**Searching among crystals of three elements for a crystal with a target volume per atom**

Target: a volume per atom of 11.1 Å³, within 0.7 Å³, among 11 crystals of three elements. Method: CHGNet 0.3.0+D3(BJ) in the chgnet package, one candidate per run.

The following table lists the candidates with their mean atomic mass, which is known beforehand.

```
candidate,mean atomic mass (u)
RbMnF3 (cubic perovskite),39.5
Ga2AsP (Pmn2_1),61.3
BiTeBr (Pnma),138.8
ZrHf3S8 (C2/m),73.6
GaInO3 (R3c),46.5
Si3GeO8 (Pmmm),23.7
ZnSiN2 (R3m),30.4
GeC3O8 (C2),19.7
MnCd2S3 (Imm2),62.7
WSeS (P-3m1),98.3
In6As5N (P31m),89.8
```

The choice of candidates is guided by a trend seen in earlier results for crystals of three elements: where the mean atomic mass is higher, the volume per atom is mostly larger as well.

We start with BiTeBr. Its volume per atom comes out as 32.0 Å³.

Since the value is too high, the next crystal should have a lower mean atomic mass. The choice is RbMnF3, at 39.5 u, and it yields 15.6 Å³.

The result lies above the target, which points to a lower mean atomic mass. The next candidate is GeC3O8, with 19.7 u, and it gives 8.9 Å³.

A linear estimate from the last two results places the target near a mean atomic mass of 26.2 u. The closest remaining candidate is Si3GeO8, with 23.7 u, which yields 8.3 Å³.

The rule of thumb fails for Si3GeO8, whose result moved away from the target. The mean atomic mass is not all that counts, and further candidates are tried. Since the value is too low, the next crystal should have a higher mean atomic mass. The choice is ZnSiN2, at 30.4 u, and it yields 10.5 Å³.

This value satisfies the tolerance, and the search among the crystals stops with this one.